The aim is to find the strain along [11-20] under uniaxial stress that brings the density of NbW2Mo3C6 (P3m1) to 10.64 g/cm³ with a tolerance of 0.01 g/cm³. Calculations are carried out at the r2SCAN level in VASP. Runs are available exclusively at 0, +1.5, +3 and +4.5 %, and no intermediate settings were examined.

At 0 %, the first run returns 10.72 g/cm³. The present value is too high. Because stretching a crystal usually lowers its density, the appropriate next setting is +1.5 %, and this yields 10.64 g/cm³. The result agrees with 10.64 g/cm³ to within the tolerance, so the search ends here, after two runs in total.